## Finding the share of Al replaced by Zn that gives AlGa (Aem2) a chosen lattice parameter b

Which share of Al replaced by Zn gives AlGa (Aem2) a lattice parameter b of 4.23 Å? The tolerance is 0.01 Å. Runs with PET-MAD-S 1.6 in UPET 0.3.1 settle this. Each run must use one of the settings 0, 25, 75 and 100 %.

At 0 % the result is 4.33 Å. The opening run used the extreme setting at one end. Its value lay above the target. The remaining candidates all lie on one side of it. Of these, 25 % comes next. It yields 4.23 Å. The result matches the target of 4.23 Å within the tolerance. The search stops after two runs.